This search goes through 13 single layers to find one with an effective electron mass of 0.45 mₑ within 0.02 mₑ. Candidates are calculated one by one using rev-vdW-DF2 in VASP. For each candidate, the minimum direct gap is known from previous calculations:

| candidate | minimum direct gap (eV) |
|---|---|
| CdH2O2 | 2.125 |
| WMoTe4 | 1.111 |
| W2Te3Se | 1.199 |
| ZnSnTe2 | 1.120 |
| Ge5Sn3Se4S4 | 0.967 |
| AgBiP2Se6 | 1.441 |
| TiGeO3 | 2.126 |
| Sn2BiSb3Te8 | 0.858 |
| HgSnSe2 | 0.360 |
| HfSn2SeS5 | 1.179 |
| Pb2TeSe | 0.944 |
| WMoO6 | 2.143 |
| Sb4Te4SeS | 0.882 |

For single layers, earlier results suggest that the minimum direct gap and the effective electron mass rise together: a larger minimum direct gap mostly means a larger effective electron mass. The choice of candidate follows this rule.

For W2Te3Se, the first crystal we try, the result is 0.40 mₑ. Since the result is too low, the next candidate should have a larger minimum direct gap. We take AgBiP2Se6 (1.441 eV) and get 0.19 mₑ. The result for AgBiP2Se6 breaks the rule of thumb, a reminder that the minimum direct gap is not the only factor. The search continues. Since the result is too low, the next candidate should have a larger minimum direct gap. We take CdH2O2 (2.125 eV) and get 0.44 mₑ. This is the one we were looking for, found after three runs.